For Ag (fcc), I look for the isotropic strain that brings the pressure to 8.6 GPa, with a tolerance of 0.8 GPa. Each run is a PBE calculation in the unnamed code. I can only run the calculation at the following settings: -3, -2.5, -2, -1.5, -1, -0.5, +0.5, +1, +1.5, +2, +2.5 and +3 %.

I begin at -1 %, which gives 3.0 GPa. My result is too low at this point. Since compressing the lattice raises the pressure, the next setting should be -1.5 %. It gives 4.7 GPa. From the last two runs, a straight line suggests about -2.65 %. I take -2.5 %, the nearest available setting, which gives 8.6 GPa. That is close enough to the target of 8.6 GPa, and I stop after three runs.